The task is to find the biaxial strain in the (11-20) plane that brings the effective hole mass of GaAlN2 (P3m1) to 0.57 mₑ, within 0.01 mₑ, with PBEsol calculations in VASP 6.6.1. Calculations are available only at -1, 0, +1 and +2 %.

Starting at +2 %, the result is 0.54 mₑ.

The first run, at the extreme end of the available settings, gives a value below the target, so only the settings on one side remain. The next is +1 %, which gives 0.58 mₑ.

This lies within the tolerance, and the search ends after two runs.